### Crystals that contain europium and the search for a wanted longitudinal speed of sound

The task is to find, among 10 crystals that contain europium, a crystal with a longitudinal speed of sound of 3.05 km/s within 0.09 km/s. We use SevenNet-0 in SevenNet and treat the candidates one by one.

The starting point is the mean nearest-neighbour distance of each candidate, which earlier calculations supply as follows.

| candidate | structure | mean nearest-neighbour distance (Å) |
|---|---|---|
| EuScMn4P4 | P2/m | 2.369 |
| Eu2SeO | R-3m | 2.743 |
| Eu2TeSe | R-3m | 3.152 |
| EuSnAsN | P3m1 | 2.418 |
| EuZn2AsP | P3m1 | 2.607 |
| SrEuNF | R3m | 2.560 |
| Eu3GaO | Pm-3m | 2.688 |
| SrEuSe2 | P4/mmm | 3.120 |
| Ca2Eu2As2O | I4/mmm | 2.648 |
| KEuHfNbO6 | P4_2/mmc | 2.200 |

The choice of the next candidate follows a trend seen in earlier results for crystals that contain europium: a larger mean nearest-neighbour distance mostly comes with a lower longitudinal speed of sound.

The first candidate is SrEuSe2, and its longitudinal speed of sound comes out as 3.69 km/s. Too high a value calls for a larger mean nearest-neighbour distance. With 3.152 Å, Eu2TeSe fits, and its calculation yields 3.10 km/s. With this crystal the search reaches its goal. It takes two runs in all.